Which biaxial strain in the (111) plane gives SrSi2 (P4_132) a volume per atom of 23.035 Å³? The tolerance is 0.060 Å³. Runs with PET-OMat-S in UPET settle this. Only the settings -4.5, -3, -1.5 and 0 % are available for runs.

Starting at 0 % gives a value of 23.528 Å³. It is known that stretching a crystal usually gives it more volume. The value reached so far is too high. The next run therefore uses −1.5 %. Its result is 23.035 Å³. The tolerance is met. The search is complete after two runs.